Which crystal should we pick? The candidates are 9 crystals of space group Cm. The goal is a mean nearest-neighbour distance of 2.02 Å, within 0.03 Å. We compute the mean nearest-neighbour distance of each candidate separately, with PET-MAD-S 1.6 in UPET.

The mean atomic mass needs no new calculation. Here are the known values for all candidates.

| candidate | mean atomic mass (u) |
|---|---|
| Ba2MgInSiGe | 86 |
| GaIn2Sb2As | 103 |
| Y2ScInN4 | 49 |
| In6SbN5 | 73 |
| ScB3N4 | 17 |
| Cd4Hg3Te6Se | 135 |
| Tl3AsSeS2 | 119 |
| Al6GaAs6N | 50 |
| Al2GaAsN2 | 38 |

For crystals of space group Cm, past results show a trend. When the mean atomic mass is higher, the mean nearest-neighbour distance is mostly larger as well. We let this guide the search. The first candidate is Tl3AsSeS2. Its mean nearest-neighbour distance comes out at 2.61 Å. Above the target, so the next candidate should have a lower mean atomic mass. Al6GaAs6N, at 50 u, gives 2.30 Å. Too high, so the next pick has a lower mean atomic mass. That is Al2GaAsN2, at 38 u, and it comes out at 2.01 Å. That is our crystal. In total we made three runs.